Finding the biaxial strain in the (0001) plane that gives Al2O3 (R-3c) a chosen minimum direct gap

For Al2O3 (R-3c), the question is at which biaxial strain in the (0001) plane the minimum direct gap reaches 6.56 eV, within 0.02 eV. Calculations with LDA in CP2K 2026.2 answer it one run at a time. Only the following settings can be computed: -2.25, -1.5, -0.75 and 0 %.

The first run, at −2.25 %, gives 6.80 eV. The first run already used a setting at one end of the available range, and its result came out too high. That leaves only settings on one side to try, so the next run uses −0.75 %. It gives 6.55 eV. This result is within the tolerance, which brings the search to an end. Between the calculated points, the exact value of 6.56 eV would fall at roughly −0.810 %.